Search among 8 crystals of space group P3m1 for a band gap of 0.311 eV, tolerance 0.040 eV. Method: PBE+D3 in Quantum ESPRESSO, one candidate per run.

The table lists the formation energy for each candidate, from earlier calculations.

<table>
<tr><th>candidate</th><th>formation energy (eV/atom)</th></tr>
<tr><td>Al2SbAs</td><td>-0.28</td></tr>
<tr><td>Zn2SbI</td><td>-0.22</td></tr>
<tr><td>Ga2SbAs</td><td>-0.21</td></tr>
<tr><td>AlGaInP3</td><td>-0.42</td></tr>
<tr><td>AlGaInSb3</td><td>-0.13</td></tr>
<tr><td>MgZnCdTe3</td><td>-0.54</td></tr>
<tr><td>Zn2AsI</td><td>-0.34</td></tr>
<tr><td>MgZnCdS3</td><td>-1.01</td></tr>
</table>

Earlier results for crystals of space group P3m1 show that a higher formation energy mostly goes with a smaller band gap. This guides the choice. The first run is on AlGaInSb3. It gives 0.000 eV. Below target. Next candidate: Al2SbAs, whose formation energy is lower at -0.28 eV/atom. Result: 0.324 eV. At 0.324 eV, Al2SbAs is close enough to 0.311 eV. The search ends after two runs.